### Tuning of MgTe (P6_3mc) toward a target mean nearest-neighbour distance by means of the pressure

Calculations with PBE, performed in SIESTA, are used to find the pressure that brings the mean nearest-neighbour distance of MgTe (P6_3mc) to 2.792 Å within 0.005 Å. Only the settings 0, 1.5, 3 and 4.5 GPa could be sampled in the runs.

The first calculation, at 0 GPa, gives 2.831 Å. The last value was found to be too high. This points to the side of 3 GPa, because pressure usually brings the atoms closer together, and a value of 2.763 Å was obtained with that setting.

The last two runs define a straight line that meets the target near 1.7 GPa. The closest setting that can be used is 1.5 GPa, which gives 2.795 Å. The target value, 2.792 Å, is thus reached within the tolerance, and the search was stopped.

All runs described above are listed in the following table in the order in which they were performed.

```
pressure (GPa)  mean nearest-neighbour distance (Å)
0                                             2.831
3                                             2.763
1.5                                           2.795
```